The task is to find, among 11 crystals of space group Cm, one whose minimum direct gap is 1.453 eV within 0.100 eV. Candidates are calculated one by one with LDA, using GPAW 26.7.0. Relaxation of the crystal structures had been carried out with r2SCAN before the present calculations.

As a guide, the known mean atomic mass of each candidate is collected in the table that follows.

| candidate | mean atomic mass (u) |
|---|---|
| Hf2TiGeO8 | 50.5 |
| Ge2Bi2Te3S2 | 112.2 |
| GaAl3N4 | 25.8 |
| ZrSi2GeO8 | 29.0 |
| Ge2Bi2S5 | 80.4 |
| Al4In2As3P3 | 54.6 |
| Al4As3P | 45.5 |
| Al8AsP7 | 31.7 |
| Si2GeC5 | 23.6 |
| Ge2Bi2Te4S | 122.9 |
| Al5InN6 | 27.8 |

Among crystals of space group Cm, a higher mean atomic mass has mostly gone together with a smaller minimum direct gap in earlier results, and the search makes use of this.

1. The first candidate is ZrSi2GeO8, whose minimum direct gap comes out at 4.208 eV.
2. This is too high, so a crystal with a higher mean atomic mass comes next: Ge2Bi2Te3S2, with 112.2 u. It gives 0.620 eV.
3. Since the value falls short of the target, the search moves to Al4In2As3P3, whose mean atomic mass of 54.6 u is lower. Its result is 1.386 eV.

The crystal sought is therefore this one, found within the tolerance of the target after three runs.